## Selecting from crystals that contain oxygen by minimum direct gap

The aim was to find, among 10 crystals that contain oxygen, a crystal with a minimum direct gap of 2.9 eV within 0.1 eV. Calculations used LDA in GPAW, one candidate after another. Before these calculations, the structures were relaxed with HSE06.

For each candidate, the table gives the known mean atomic mass.

| candidate | structure | mean atomic mass (u) |
|---|---|---|
| LuMgNO | P4/mmm | 57.32 |
| NbAlPb2O6 | Fm-3m | 63.03 |
| SiO2 | C2/m | 20.03 |
| LuVO4 | I4_1/amd | 48.32 |
| Na2InH4ClO4 | P4/nmm | 22.02 |
| LiNbO3 | R3c | 29.57 |
| GeO2 | Pbcn | 34.88 |
| Li8TiSnO8 | Amm2 | 19.45 |
| SrGeTeO6 | P312 | 42.65 |
| TiSiO4 | I-4 | 23.32 |

Among crystals that contain oxygen, a higher mean atomic mass mostly goes with a smaller minimum direct gap, according to earlier results. This trend guided the search.

1. For SrGeTeO6, the first candidate, the minimum direct gap is 3.4 eV.
2. The result exceeds the target. LuVO4, with its higher mean atomic mass of 48.32 u, gives 2.9 eV.

This crystal meets the target of 2.9 eV, and the search ends.